# Selecting from crystals that contain scandium for a required density

The question here is which of 12 crystals that contain scandium has a density of 5.35 g/cm³, within 0.06 g/cm³. We calculate the density for one candidate at a time, using SevenNet-l3i5 in SevenNet.

For every candidate we already know the mean atomic mass, as listed below.

<table>
<tr><th>candidate</th><th>structure</th><th>mean atomic mass (u)</th></tr>
<tr><td>Sc3InN4</td><td>Fmmm</td><td>38</td></tr>
<tr><td>Y4MgScRh2</td><td>R-3m</td><td>79</td></tr>
<tr><td>Y2Sc3N5</td><td>R-3m</td><td>38</td></tr>
<tr><td>Sc3SnC</td><td>Pm-3m</td><td>53</td></tr>
<tr><td>LaYSc2O6</td><td>Pm</td><td>41</td></tr>
<tr><td>ScAl3O6</td><td>Pm</td><td>22</td></tr>
<tr><td>Sc2AlRuO6</td><td>P4/mmm</td><td>31</td></tr>
<tr><td>MgScInC</td><td>P-6m2</td><td>49</td></tr>
<tr><td>Y2ScAlInN5</td><td>Imm2</td><td>43</td></tr>
<tr><td>Sc2InN3</td><td>P-3m1</td><td>41</td></tr>
<tr><td>Ba2ScHfO6</td><td>Fm-3m</td><td>59</td></tr>
<tr><td>ScGaBN3</td><td>P3m1</td><td>28</td></tr>
</table>

Earlier results for crystals that contain scandium show that those with a higher mean atomic mass mostly also have a higher density. We used this to guide the choice of candidates.

1. The search begins with Y2ScAlInN5. Its density is 5.68 g/cm³.
2. Too high, so we move to a lower mean atomic mass. The candidate Sc3InN4 has 38 u and gives 5.31 g/cm³.

This is within the tolerance of the target value, so this crystal is the one we wanted and no further candidates need to be checked.